### Density screening of crystals of space group P4_2/mnm against a target value

Among 9 crystals of space group P4_2/mnm, one is sought whose density equals 4.075 g/cm³ to within 0.200 g/cm³. Calculations with PBEsol in GPAW 26.7.0 are made for a single candidate at a time.

The search is guided by the mean atomic mass, which is already known for all candidates:

| candidate | mean atomic mass (u) |
|---|---|
| Nb2CoO6 | 38 |
| TiO2 | 27 |
| Tl3Ru | 179 |
| In3Fe | 100 |
| Ba3Si4 | 75 |
| Al3Ru | 46 |
| In3Ru | 111 |
| Ga3Ru | 78 |
| CuF2 | 34 |

Earlier results for crystals of space group P4_2/mnm show that those with a higher mean atomic mass mostly have a higher density, and this guides the choice of candidates.

Starting with CuF2 gives a density of 4.964 g/cm³. Since the result is above the target, TiO2 is chosen next for its lower mean atomic mass of 27 u. Its result is 4.257 g/cm³. This is the crystal that was sought, and the search ends here.